# Data for WS2 (R3m): mean nearest-neighbour distance against biaxial strain in the (0001) plane

At which biaxial strain in the (0001) plane does the mean nearest-neighbour distance of WS2 (R3m) reach 2.398 Å, within 0.001 Å? This is determined by calculations with PBE+D3(BJ) in VASP 6.6.1. No settings other than -2.25, -1.5, -0.75 and 0 % were considered in the calculations.

First, a run at −2.25 % is performed, giving 2.394 Å. The next run used −1.5 %, which gave 2.398 Å. This setting was chosen on the side indicated by physics, since stretching a crystal usually moves its atoms apart and the preceding value was too low. The target 2.398 Å is thereby reached within the tolerance, and no further runs were made.